Using PySCF 2.15.1 with PBEsol+D3(BJ), runs at several settings were made to find the pressure at which the minimum direct gap of SbI3 (R-3) is 1.739 eV, within 0.020 eV. For the structures, I used geometries that had been relaxed earlier with PBE+D3(BJ). Only the settings 0, 2, 4 and 8 GPa were available for the runs.

The search begins at 0 GPa, where the result is 1.968 eV. Run one used an end setting and came out too high. That leaves settings on one side only. Next is 4 GPa, which gives 1.751 eV. This meets the target of 1.739 eV within the tolerance, which brought the search to an end.